# Finding a crystal with a given density among crystals that contain aluminium

We search 10 crystals that contain aluminium for one with a density of 4.284 g/cm³, within 0.200 g/cm³, computing candidates one by one with PET-MAD-S 1.6 in UPET 0.3.1.

The table below lists the mean atomic mass of each candidate, which is already known.

| candidate | structure | mean atomic mass (u) |
|---|---|---|
| AlGaB2N4 | P3m1 | 21.79 |
| Al2GaInSb4 | P1 | 90.69 |
| AlGaPN | Pmm2 | 35.42 |
| AlGaRh2 | Heusler | 75.63 |
| AlIrMo6 | P-4m2 | 99.36 |
| Al2CuAuS4 | I-4 | 55.34 |
| YScAl2N4 | P2/m | 30.48 |
| AlGaAu | R-3m | 97.89 |
| MgAl2Se4 | spinel | 56.31 |
| Al3Ga4N7 | R3m | 32.71 |

For crystals that contain aluminium, earlier results mostly pair a higher mean atomic mass with a higher density. Candidates are picked with this in mind. A first run on AlIrMo6 yields 10.821 g/cm³. Too high. Moving to a lower mean atomic mass, we try AlGaB2N4 (21.79 u) and get 4.311 g/cm³. Here the search ends, since this is the crystal that was looked for.